I searched 13 crystals of three elements for an effective electron mass of 0.91 mₑ, allowing 0.02 mₑ. The calculations were made with PBE in the unnamed code, one candidate after another.

For each candidate, the band gap has been calculated previously and is given in the following table.

```
candidate         band gap (eV)
Zn3Te2Se (P3m1)             0.6
ScInN2 (P4/nmm)             0.6
Si2PbN4 (I-42d)             0.8
Tl3AsSe3 (R3m)              0.9
GaPO4 (P3_121)              4.4
Zn3CdO4 (P-43m)             0.3
Zr3Hf3N8 (Imm2)             0.7
Zr3TiS8 (Amm2)              0.5
LiBiTe2 (R-3m)              1.1
TaInO4 (Cmmm)               2.5
LaScO3 (I4/mcm)             3.3
Zn3Sn2O5 (Imm2)             1.0
Zn2BrCl3 (P-6m2)            0.8
```

Earlier results for crystals of three elements show that those with a larger band gap mostly have a larger effective electron mass. I used this to guide the choice of candidates.

For Tl3AsSe3, the first candidate, the result was 0.37 mₑ.

Since this falls short of the target, I turned to a crystal with a larger band gap, namely LaScO3 (3.3 eV), and obtained 0.90 mₑ.

This is the crystal I was looking for, so the search ends here.